**Shear modulus across crystals that contain platinum: looking for a match to the target**

This entry follows a search among 11 crystals that contain platinum for a shear modulus of 12.2 GPa, to within 3.0 GPa. Each candidate was calculated in turn with PBE in VASP 6.6.1. Previous calculations already provide the volume per atom for all candidates. They are collected in the table.

```
candidate             volume per atom (Å³)
LiPt2 (cubic Laves)                   17.1
Ni3Pt (Cu3Au type)                    12.2
Al2CoPt (P4/mmm)                      13.2
Rb2PtBr6 (Fm-3m)                      34.5
CsRbPtBr3Cl3 (R3m)                    33.8
CaPt2 (cubic Laves)                   19.1
Hg2Pt (antifluorite)                  23.2
Mg2Pt (antifluorite)                  20.6
Mn2NiPt (I4/mmm)                      13.9
CoNiPt2 (Pmmm)                        13.4
PtSi (rock salt)                      16.1
```

Earlier results for crystals that contain platinum show that those with a larger volume per atom mostly have a lower shear modulus. This guides the choice of the next candidate.

A first calculation for PtSi yields a shear modulus of 26.8 GPa. Above the target, so the search turns to a larger volume per atom. For CaPt2, with a volume per atom of 19.1 Å³, the result is 58.8 GPa. Here CaPt2 moved the result away from the target, against expectation from the rule of thumb. The volume per atom alone does not settle it, and we go on. Since the value is too high, the next candidate should have a larger volume per atom. That is Rb2PtBr6, at 34.5 Å³, and it yields 5.2 GPa. A straight line through the last two results puts the target at a volume per atom of about 32.5 Å³. Of the crystals left, CsRbPtBr3Cl3 comes nearest (33.8 Å³), and it gives 5.0 GPa. The result for CsRbPtBr3Cl3 moved away from the target, against the rule of thumb, so the volume per atom is not all that matters. The search continues. Since the value is too low, the next candidate should have a smaller volume per atom. That is Hg2Pt, at 23.2 Å³, and it yields 12.2 GPa. That matches the target of 12.2 GPa, and the search ends with this crystal.